# Sr2NbAlO6 (P4/mmm): setting the minimum direct gap by biaxial strain in the (100) plane

At what biaxial strain in the (100) plane does the minimum direct gap of Sr2NbAlO6 (P4/mmm) reach 1.372 eV, within 0.010 eV? Calculations with r2SCAN in VASP 6.6.1 answer this. Each run must use one of the listed settings. These are -3, -2, -1 and 0 %.

The search begins at 0 %, with a result of 1.437 eV.

Because the first run sat at the end of the range and came out too high, only one side can be searched. -2 % is tried next. It yields 1.296 eV.

By a straight line through the last two points, the target lies at about -0.9 %. The run at -1 %, the nearest setting, gives 1.366 eV.

The result matches 1.372 eV within the tolerance. We stop here.